This entry records the search for a crystal, among 11 crystals of three elements, with a shear modulus of 74.9 GPa, within 3.0 GPa. The shear modulus is calculated with PET-OMat-S in UPET 0.3.1, one candidate at a time. The table below shows the mean nearest-neighbour distance of each candidate, as obtained in earlier calculations.

```
candidate,structure,mean nearest-neighbour distance (Å)
Zn3Cd3P4,P-43m,2.5733
Al3Ni4Ge,Im-3m,2.5055
Zr5HfN8,R-3m,2.1358
NbRuN2,P2/m,2.1215
Ge2Sn3Pb,P3m1,2.7654
Mn3CrGe4,R3,2.4411
Li3MgAg4,Im-3m,2.7981
VBrN,Cmmm,2.1235
MnFePt6,Fm-3m,2.7697
VMoAs2,P3m1,2.5235
ScCdSi,P-6m2,2.7523
```

Earlier results for crystals of three elements show that those with a larger mean nearest-neighbour distance mostly have a lower shear modulus. This trend guides the choice of the next candidate. The first candidate is Li3MgAg4, whose shear modulus comes out as 12.9 GPa. This lies below the target. With its smaller mean nearest-neighbour distance of 2.1358 Å, Zr5HfN8 is calculated next and gives 76.8 GPa. This crystal therefore meets the target of 74.9 GPa within the tolerance and is the one sought.